Question: which of 13 films with (100) faces that contain tungsten reaches a density of states near the Fermi level of 1.179 states/eV per atom, within 0.030 states/eV per atom? Candidates are taken one by one and calculated with PBE in Quantum ESPRESSO.

The table below collects the mean nearest-neighbour distance for every candidate, as found in earlier calculations.

| candidate | crystal structure | film | mean nearest-neighbour distance (Å) |
|---|---|---|---|
| TiTa2W3(100) | P2/m | 11.2 Å | 2.67 |
| WO2(100) | rutile | 5.0 Å | 1.96 |
| VWO4(100) | Cmmm | 10.0 Å | 1.90 |
| W3SbP2(100) | – | 9 Å, Sb at the surface | 2.53 |
| Ta4WC5(100) | I4/m | 14.1 Å | 2.13 |
| TaPtWSi2Ge(100) | – | 8 Å, Pt at the surface | 2.64 |
| NbW(100) | Cmme | 9.7 Å | 2.64 |
| WSi2(100) | I4/mmm | 8.1 Å | 2.56 |
| RuWO4(100) | Cmmm | 10.2 Å | 1.93 |
| WP(100) | Pnma | 11.5 Å | 2.46 |
| TaWN2(100) | Imm2 | 5.8 Å | 2.11 |
| HfWMoSi2Ge(100) | – | 8 Å, Hf at the surface | 2.65 |
| WP2(100) | C2/m | 3.7 Å | 2.44 |

For films with (100) faces that contain tungsten, earlier results suggest that mean nearest-neighbour distance and density of states near the Fermi level rise together: a larger mean nearest-neighbour distance usually means a higher density of states near the Fermi level. This is how the candidates are chosen. The first candidate is WSi2(100), with a density of states near the Fermi level of 0.583 states/eV per atom. Too low, so a larger mean nearest-neighbour distance is wanted next. TiTa2W3(100), with 2.67 Å, gives 1.171 states/eV per atom. This crystal is the one that was looked for, so the search stops here.